Calculations with PBE in VASP are used to determine the biaxial strain in the (111) plane at which CdS (zinc blende) attains an in-plane stress of −2.7 GPa, to within 0.3 GPa. Runs are possible at no settings other than -3, -1.5, +1.5 and +3 %, so the question can be answered only to within the spacing of this set.

At +3 %, the starting point, the result is 2.7 GPa. It is known that more stretching needs more tensile stress. With the current value too high, this fixes the side on which the search must continue, and the run with +1.5 % returned 1.4 GPa. A linear estimate from the last two results places the target at about −3.2 %, so the next run is made at −3 %, the closest setting available, and gives −2.9 GPa. This lies within the tolerance, and the search ends here.